### Selection of a crystal by minimum direct gap from crystals that contain titanium

This search looked for a crystal among 9 crystals that contain titanium whose minimum direct gap came to 2.03 eV within 0.08 eV, calculating each candidate in turn with PBEsol in GPAW 26.7.0. The following table gives the mean nearest-neighbour distance of the candidates, as found in earlier calculations.

```
candidate,structure,mean nearest-neighbour distance (Å)
ZrTiO4,Cmmm,1.987
HfTiO4,P4/nbm,1.918
TiO2,Pnma,1.826
HfTiSnPbO6,F-43m,2.139
TiSi3Ge4,P-43m,2.433
TiSi2SnO8,P-4m2,1.664
TiPdSn,half-Heusler,2.653
HfTiGe2O8,I-42m,1.872
Ba3Ti2SnO9,Cmmm,2.148
```

Earlier results for crystals that contain titanium had shown that those with a larger mean nearest-neighbour distance mostly had a smaller minimum direct gap. This guided the choice of candidates.

The first candidate was ZrTiO4, with a minimum direct gap of 2.27 eV.

This was too high, so a crystal with a larger mean nearest-neighbour distance came next: HfTiSnPbO6, with 2.139 Å. It gave 2.00 eV.

This was the crystal that had been looked for, and the search ended.